The aim is to find the strain along [1-100] under uniaxial stress at which the volume per atom of MgCdGeSnO6 (R3) reaches 11.020 Å³, to within 0.008 Å³. This is answered with PBEsol calculations in the unnamed code. Calculations can be run only at the following settings: -2, -1, 0, +1 and +2 %.

The search begins at 0 %, where the value is 10.972 Å³. It is known that stretching a crystal usually gives it more volume. With the present value too low, the search therefore moves to +2 %, which returns 11.058 Å³.

On a linear estimate from the two most recent runs, the target lies near +1.1 %. A run at +1 %, the nearest available setting, gives 11.015 Å³. The result is within tolerance, which concludes the search.